We have 16 crystals of space group P-6m2. We want one with a density of 6.7 g/cm³, give or take 0.3 g/cm³. Each candidate is calculated in turn, using LDA in VASP. To guide the choice, we use the mean atomic mass. It is known for all candidates, as listed below.

| candidate | mean atomic mass (u) |
|---|---|
| HfMo3N4 | 65 |
| MoSeS | 69 |
| TiMo3N4 | 49 |
| CdPbPF | 92 |
| TaNbMo2S8 | 60 |
| GaInPd4 | 102 |
| Ru3Si2 | 72 |
| Zr3HfN4 | 64 |
| AlB5N6 | 14 |
| HfNbCN | 74 |
| Ti2SiSn | 61 |
| ReWTe2S2 | 115 |
| ZnCdO2 | 52 |
| Au2PdPt | 174 |
| Ca2TeS | 60 |
| La2ScAlO6 | 45 |

Among crystals of space group P-6m2, a higher mean atomic mass mostly goes with a higher density. This guides our choice. Candidate one is Zr3HfN4, with a result of 9.2 g/cm³. Too high, so the next pick has a lower mean atomic mass. That is La2ScAlO6, at 45 u, and it comes out at 5.4 g/cm³. From a straight line through the last two results, we expect the target near a mean atomic mass of 52 u. Among those left, ZnCdO2 is nearest, with 52 u. There we get 6.6 g/cm³. We have found the crystal we were looking for. The search is over.